# Crystals that contain germanium selected by their minimum optical phonon frequency

Using PET-OMat-S in UPET 0.3.1, we calculate the minimum optical phonon frequency of 10 crystals that contain germanium one at a time until one reaches 108.3 cm⁻¹, within 3.0 cm⁻¹.

The bulk modulus of every candidate is already known from earlier calculations and is collected below.

| candidate | structure | bulk modulus (GPa) |
|---|---|---|
| SiGeSn2 | Cm | 48.67 |
| SrHfRu2Ge2 | Pmn2_1 | 68.53 |
| NiGe | Pnma | 132.97 |
| Pt8Si3Ge | Pm | 171.68 |
| K2Hg3Ge2Se8 | C2 | 14.44 |
| W2MoSi5Ge | Cm | 202.33 |
| Si3GeSn | Cm | 66.10 |
| Ge7SnPb6 | C2 | 36.53 |
| Ta3SiGe5 | C2 | 155.05 |
| CoIrSiGe | Pmm2 | 182.95 |

For crystals that contain germanium, earlier results indicate that the minimum optical phonon frequency is mostly higher where the bulk modulus is higher. This relation helps in choosing which candidate to try.

The first candidate is SrHfRu2Ge2, and its minimum optical phonon frequency comes out as 54.9 cm⁻¹. As the value is too low, the next candidate should have a higher bulk modulus. For Pt8Si3Ge, with 171.68 GPa, the calculation gives 34.5 cm⁻¹. Against the guiding tendency, Pt8Si3Ge ends up further from the target, a reminder that the bulk modulus is not all that counts. We carry on. Since the value is too low, we move to a crystal with a higher bulk modulus, namely W2MoSi5Ge at 202.33 GPa. Its result is 128.1 cm⁻¹. A linear estimate from the last two results suggests a bulk modulus near 195.85 GPa. The closest remaining candidate is CoIrSiGe, with 182.95 GPa, which yields 107.2 cm⁻¹. That crystal meets the target within the tolerance, so the search concludes here, having taken four runs.